A screen of crystals that contain lutetium for a target band gap

We searched 16 crystals that contain lutetium for a band gap of 1.698 eV (within 0.200 eV). The band gap of each candidate was computed in turn with SCAN in VASP. All structures were taken from an earlier relaxation with PBE.

The mean atomic mass of each candidate is already available, as the following table shows.

```json
[
  {"candidate": "LuAlO3 (I4/mcm)", "mean atomic mass (u)": 50},
  {"candidate": "Lu2TaNbO8 (P2)", "mean atomic mass (u)": 63},
  {"candidate": "LuBi2BrO4 (P4/mmm)", "mean atomic mass (u)": 92},
  {"candidate": "LuBiO3 (P3m1)", "mean atomic mass (u)": 86},
  {"candidate": "La2LuScO6 (Pm)", "mean atomic mass (u)": 59},
  {"candidate": "LaLu2BiO6 (Pm)", "mean atomic mass (u)": 79},
  {"candidate": "LuBO3 (R-3c)", "mean atomic mass (u)": 47},
  {"candidate": "Lu3TaO7 (Cmmm)", "mean atomic mass (u)": 74},
  {"candidate": "LuRh2As2 (P4/nmm)", "mean atomic mass (u)": 106},
  {"candidate": "CsLuMn2O6 (P-6m2)", "mean atomic mass (u)": 51},
  {"candidate": "La2LuScO6 (P3m1)", "mean atomic mass (u)": 59},
  {"candidate": "La2LuYO6 (P3m1)", "mean atomic mass (u)": 64},
  {"candidate": "LuScO3 (Pnma)", "mean atomic mass (u)": 54},
  {"candidate": "LuYAl2O6 (R3)", "mean atomic mass (u)": 41},
  {"candidate": "LuSc2TiO6 (R32)", "mean atomic mass (u)": 41},
  {"candidate": "LuYIr6B3C (P-6m2)", "mean atomic mass (u)": 122}
]
```

In earlier results for crystals that contain lutetium, candidates with a higher mean atomic mass mostly had a smaller band gap, so we let the mean atomic mass steer the search. The first candidate is LuYAl2O6, with a band gap of 5.956 eV. Being above the target, this calls for a candidate with a higher mean atomic mass. LuBi2BrO4, at 92 u, gives 1.752 eV. The result falls within the tolerance, so this is the crystal the search was after.